**Finding the pressure that sets the lattice parameter a of Ga2CO (P3m1)**

This search looks for the pressure at which the lattice parameter a of Ga2CO (P3m1) comes to 3.322 Å, within 0.003 Å. Each run uses PBE in VASP 6.6.1. Only the values 0, 2.5, 5, 7.5 and 10 GPa can be sampled in the calculations.

The first run, at 0 GPa, gives 3.338 Å. The last value was too high. It is known that pressure usually shortens the lattice parameters. This points to 5 GPa as the next setting. The run gave 3.304 Å.

From a straight line through the last two points, the target lies at about 2.4 GPa. The run at 2.5 GPa gives 3.320 Å. This is within the tolerance of the target. The search ends here.